Picking a crystal from sulfur-doped crystals to match a set maximum gap near the Fermi level

Here I look among 10 sulfur-doped crystals for one with a maximum gap near the Fermi level of 0.50 eV within 0.10 eV, calculating each candidate in turn with r2SCAN+D3(BJ) in VASP.

Here is the distance to the site's neighbours of each candidate as known from earlier calculations.

```
candidate	crystal structure	defect	mean distance to neighbours (Å)
As2Te3	R-3m	S-doped, cell of 35 atoms	3.148
BiSeI	Pnma	S-doped, cell of 24 atoms	2.786
BN	wurtzite	S-doped, cell of 36 atoms	1.792
MgI2	CdI2 type	S-doped, cell of 27 atoms	2.528
GaTe	P6_3/mmc	S-doped, cell of 32 atoms	2.405
SiSe2	Ibam	S-doped, cell of 36 atoms	2.140
ZrHf3Se8	P2/m	S-doped, cell of 24 atoms	2.537
W3MoSe8	P-6m2	S-doped, cell of 36 atoms	2.407
HgSe	P3_221	S-doped, cell of 24 atoms	2.413
H6C6Br3N	P2_1/m	S-doped, cell of 32 atoms	1.697
```

In earlier results for sulfur-doped crystals, the maximum gap near the Fermi level is mostly smaller when the distance to the site's neighbours is larger. This tells me which candidate to try. My first choice is S-doped HgSe, which gives 1.11 eV. The result is above the target. Next I try S-doped MgI2, whose distance to the site's neighbours is larger (2.528 Å), and obtain 3.47 eV. This is against the rule of thumb: S-doped MgI2 lies further from the target. Other factors besides the distance to the site's neighbours matter, so I keep searching. To bring the value down I need a larger distance to the site's neighbours, so I calculate S-doped As2Te3 (3.148 Å) and find 0.42 eV. The result is within the tolerance, so this is the crystal I wanted.